This search covers 11 crystals that contain cobalt, and the aim is a volume per atom of 14.67 Å³ within 0.10 Å³. Candidates are calculated one by one with MACE-MPA-0 in MACE.

For every candidate, the known mean atomic mass is given in the following table.

```
candidate          mean atomic mass (u)
CoAgRu2 (P6/mmm)                   92.2
TiNbCoRu (Imma)                    75.2
TaCo3Ru2 (P3m1)                    93.3
Co2NiCu (R3m)                      60.0
Cr6CoCu (P-6m2)                    54.3
Ce2CoO4 (I4/mmm)                   57.6
CoRu (C2/m)                        80.0
CoW3 (Cu3Au type)                 152.6
Co3Ni3N2 (P321)                    47.6
FeCoNi (P2/m)                      57.8
CoNi3Ge4 (R3)                      65.7
```

Guiding the choice is a trend seen in earlier results for crystals that contain cobalt, where a higher mean atomic mass mostly goes with a larger volume per atom.

For Ce2CoO4, the first candidate, the volume per atom comes out as 13.27 Å³. Too low. Next comes CoRu, whose mean atomic mass is higher, at 80.0 u, and its result is 12.35 Å³. With CoRu, the result moves away from the target, so the mean atomic mass cannot be all that matters. The search proceeds. With the result too low, TaCo3Ru2 is chosen for its higher mean atomic mass of 93.3 u. It yields 13.19 Å³. With the result too low, CoW3 is chosen for its higher mean atomic mass of 152.6 u. It yields 14.65 Å³. That value lies close enough to 14.67 Å³, and this crystal ends the search after four runs.